At which biaxial strain in its plane does the mean nearest-neighbour distance of WSeS (single layer) reach 2.462 Å, within 0.002 Å? To answer this I ran calculations with Stillinger-Weber in LAMMPS 22 Jul 2025. Runs are possible only at the following settings: 0, +0.8, +1.6 and +3.2 %.

At 0 %, the first calculation gave 2.441 Å.

With the result too low, I relied on the fact that stretching a crystal usually moves its atoms apart. That points towards +1.6 %, which gave 2.463 Å. As this is within the tolerance, no further runs were needed. The search took two runs in total.